For AgCSN (R3m), we look for the share of S replaced by Te at which the lattice parameter c equals 6.486 Å within 0.020 Å. Each run uses PET-MAD-S 1.6 in UPET 0.3.1. Our calculations admit no settings other than 0, 33.3, 66.7 and 100 %.

A first calculation at 100 % returns 6.615 Å. With the first run at the outermost setting and its value too high, all remaining settings lie on a single side. The calculation therefore continues with 33.3 %, which yields 6.378 Å. The last two runs, joined by a straight line, point to roughly 64 %. We choose 66.7 %, the nearest available setting, and find 6.493 Å. The value falls within the tolerance, which concludes the search.